We search 12 crystals that contain aluminium for a formation energy of -0.25 eV/atom within 0.04 eV/atom, computing one candidate at a time with PET-OMAD-S in UPET 0.3.1.

The table below lists the volume per atom of each candidate, taken from earlier calculations.

| candidate | structure | volume per atom (Å³) |
|---|---|---|
| AlGa2Sb2As | P3m1 | 26.7 |
| AlGaBiAs | R3m | 27.2 |
| Sc3AlGaN5 | Cmcm | 10.4 |
| AlIn2As2N | Cm | 21.3 |
| Al2GaN3 | I-4m2 | 10.8 |
| Al2GaSbN4 | P-42m | 12.6 |
| Al2InPt | P-3m1 | 20.1 |
| TaAl2Ru | I4/mmm | 15.1 |
| MgAl2GeN4 | I-4 | 11.1 |
| Al2Ga2SbN3 | Pm | 15.4 |
| AlCdSbS4 | I-4 | 24.6 |
| AlAg | NiAs type | 16.1 |

Earlier results for crystals that contain aluminium show that a larger volume per atom mostly goes with a higher formation energy. We use this to choose the next candidate. The first candidate is Al2Ga2SbN3, and its formation energy comes out as -0.48 eV/atom. To raise the value, you take Al2InPt, with a larger volume per atom (20.1 Å³), and obtain -0.43 eV/atom. That is too low, so the next candidate has a larger volume per atom: AlIn2As2N, with 21.3 Å³. It gives -0.24 eV/atom. That matches the target of -0.25 eV/atom, and the search ends after three runs.